Which strain along [001] under uniaxial stress gives Sr2NbRuO6 (P4/mmm) a density of 6.273 g/cm³, within 0.006 g/cm³? Runs with PBEsol in VASP settle it. The search is limited to -2, -1, 0, +1 and +2 %, as runs at other settings are not possible.

Starting at 0 % gives 6.210 g/cm³. The value so far is too low. Since stretching a crystal usually lowers its density, the next setting is −1 %. It gives 6.239 g/cm³. A straight line through the last two runs reaches the target at about −2.2 %. The nearest available setting is −2 %, which gives 6.275 g/cm³. This meets the target of 6.273 g/cm³ within the tolerance, and the search ends after three runs.